## Search for a specified maximum gap near the Fermi level in point defects in crystals that contain silicon

The aim is to find, among 15 point defects in crystals that contain silicon, one whose maximum gap near the Fermi level equals 2.14 eV within 0.10 eV. Candidates are calculated one at a time with HSE06, using the unnamed code. Earlier calculations give the distance to the site's neighbours for every candidate, as listed in the following table.

| candidate | crystal structure | defect | mean distance to neighbours (Å) |
|---|---|---|---|
| MgSiN2 | Pna2_1 | Se-doped, cell of 32 atoms | 2.308 |
| WSi2 | P6_222 | Al-doped, cell of 27 atoms | 2.632 |
| Ag2HgSiS4 | I-42m | Ga-doped, cell of 32 atoms | 2.506 |
| ZrSiO4 | I4_1/amd | C-doped, cell of 36 atoms | 1.781 |
| Ba3SiO5 | I4/mcm | S-doped, cell of 36 atoms | 2.109 |
| Si3N4 | P31c | Ag-doped, cell of 56 atoms | 2.035 |
| SiC | P3m1 | O-doped, cell of 70 atoms | 2.049 |
| Si2N2O | Cmc2_1 | 25% Ru | 1.910 |
| Ca3SiO | Imma | P-doped, cell of 40 atoms | 3.346 |
| Mg2SiO4 | P-3m1 | Bi-doped, cell of 42 atoms | 2.083 |
| MgSiO3 | C2/c | 25% Sb | 1.993 |
| BaSi2 | Pnma | Mg-doped, cell of 24 atoms | 2.682 |
| MgCu2SiSe4 | Pmn2_1 | Cl-doped, cell of 32 atoms | 2.600 |
| SiGe4SnN8 | I-4 | In-doped, cell of 28 atoms | 2.097 |
| MgCu2SiS4 | Pmn2_1 | B-doped, cell of 32 atoms | 1.941 |

Earlier results for point defects in crystals that contain silicon show that those with a larger distance to the site's neighbours mostly have a smaller maximum gap near the Fermi level. This guides the choice of candidates.

We start with In-doped SiGe4SnN8, which gives 1.32 eV. This is below the target, so a crystal with a smaller distance to the site's neighbours is next: C-doped ZrSiO4, with 1.781 Å. It gives 2.72 eV. A straight line through the last two results puts the target at a distance to the site's neighbours of about 1.912 Å. Of the remaining candidates, Si2N2O with 25% Ru comes nearest (1.910 Å), and it gives 2.36 eV. From the last two results, a linear estimate suggests a distance to the site's neighbours of about 1.989 Å. Among the remaining crystals, MgSiO3 with 25% Sb (1.993 Å) is closest, and its value is 2.24 eV. MgSiO3 with 25% Sb meets the target with 2.24 eV, after four runs.